This section searches 9 crystals that contain cadmium for one with a band gap of 0.941 eV, within 0.060 eV, calculating one candidate at a time with HSE06 in VASP. The crystal structures were relaxed with r2SCAN before these calculations.

Below, each candidate appears with its known mean atomic mass.

\begin{tabular}{lr}
\hline
candidate & mean atomic mass (u) \\
\hline
CdAs2 (I4\_122) & 87.4 \\
BeCd3Se4 (P-43m) & 82.8 \\
MgCd3O4 (Amm2) & 53.2 \\
CdPbSeS (Pmm2) & 107.7 \\
BeCdPb2As4 (I-42m) & 104.4 \\
SrCd2Sb2 (P-3m1) & 111.2 \\
CdCu2GeTe4 (I-42m) & 102.8 \\
MnCdO3 (I4/mcm) & 43.1 \\
ZnIn4CdO8 (F-43m) & 54.6 \\
\hline
\end{tabular}

Among crystals that contain cadmium, a higher mean atomic mass has mostly gone with a smaller band gap in earlier results, and the search uses this as a guide.

1. A first calculation, for SrCd2Sb2, yields a band gap of 0.640 eV.
2. Since the result is too low, the next candidate has a lower mean atomic mass. BeCdPb2As4, with 104.4 u, gives 0.000 eV.
3. Contrary to the rule of thumb, the result for BeCdPb2As4 is further from the target. The mean atomic mass alone does not settle the matter, and the search proceeds. With the value below the target, BeCd3Se4 is tried next for its lower mean atomic mass of 82.8 u. The result is 2.091 eV.
4. Next is CdAs2, with a mean atomic mass of 87.4 u, closest among the remaining candidates to the estimate of 94.7 u from a straight line through the last two results. It gives 0.980 eV.

With this crystal found, the search is complete after four runs.